Runs with vdW-DF-cx in SIESTA 5.4.2 are to find the biaxial strain in the (0001) plane at which the density of CdHgSeS (R3m) is 6.707 g/cm³, within 0.010 g/cm³. Only -4.5, -3, -1.5 and 0 % are available as settings.

Start at 0 %, giving 6.618 g/cm³. The result so far is too low, and stretching a crystal usually lowers its density. −3 % is therefore next and gives 6.799 g/cm³.

A straight line through the last two runs reaches the target near −1.5 %. The nearest available setting is −1.5 %, which gives 6.706 g/cm³. This is within tolerance, and the search ends after three runs.